A target density of states near the Fermi level among crystals that contain silver

The search covers 8 crystals that contain silver, looking for a density of states near the Fermi level of 0.51 states/eV per atom give or take 0.01 states/eV per atom. Each candidate is calculated in turn, with LDA in GPAW. Crystal structures were relaxed with rev-vdW-DF2 before these calculations.

Known in advance for every candidate is its mean atomic mass, given here.

<table>
<tr><th>candidate</th><th>mean atomic mass (u)</th></tr>
<tr><td>CuAgSn2 (P4mm)</td><td>102.2</td></tr>
<tr><td>AlAgSb2Se5 (P3m1)</td><td>85.9</td></tr>
<tr><td>BeAg2SiC2 (P-6m2)</td><td>46.1</td></tr>
<tr><td>AgInTe2 (R3m)</td><td>119.5</td></tr>
<tr><td>Al2CuAg (P4mm)</td><td>56.3</td></tr>
<tr><td>GaAgTe2 (R3m)</td><td>108.2</td></tr>
<tr><td>AgAuB2C2 (P-3m1)</td><td>58.4</td></tr>
<tr><td>In2CuAg (P4mm)</td><td>100.3</td></tr>
</table>

In earlier results for crystals that contain silver, the density of states near the Fermi level was mostly higher where the mean atomic mass was higher. This rule, limited to crystals that contain silver, informs the selection.

1. Starting with BeAg2SiC2, the result is 0.28 states/eV per atom.
2. Since the value is too low, In2CuAg is chosen for its higher mean atomic mass of 100.3 u. Its result is 0.37 states/eV per atom.
3. The result falls short. Choosing a higher mean atomic mass leads to AgInTe2 (119.5 u), which gives 0.51 states/eV per atom.

Having found the crystal that meets the target, the search stops after three runs.